**Locating a specified mean nearest-neighbour distance among crystals with the wurtzite structure**

Among 12 crystals with the wurtzite structure, the search looks for one with a mean nearest-neighbour distance of 1.97 Å, within 0.03 Å. Each candidate is calculated separately with GFN1-xTB in tblite.

The table below gives the known mean atomic mass for every candidate.

| candidate | mean atomic mass (u) |
|---|---|
| CuBr | 72 |
| CuI | 95 |
| BAs | 43 |
| BP | 21 |
| GeSn | 96 |
| BN | 12 |
| InAs | 95 |
| SiSn | 73 |
| InP | 73 |
| AgI | 117 |
| AlP | 29 |
| GaAs | 72 |

Among crystals with the wurtzite structure, a higher mean atomic mass mostly goes with a larger mean nearest-neighbour distance, according to earlier results. This guides the choice of candidates.

1. For BN, the first candidate, the result is 1.56 Å.
2. Too low. The next candidate, BAs, has a higher mean atomic mass of 43 u and gives 2.04 Å.
3. From the last two results, a linear estimate puts the target at about 38 u in mean atomic mass. Among those left, AlP is nearest at 29 u, and its result is 2.41 Å.
4. The result for AlP moved away from the target, against the rule of thumb, so mean atomic mass is not all that counts. The search continues. Since the value is above the target, a crystal with a lower mean atomic mass is chosen next. This is BP, at 21 u, and it gives 1.98 Å.

That is within the tolerance, which ends the search with this crystal.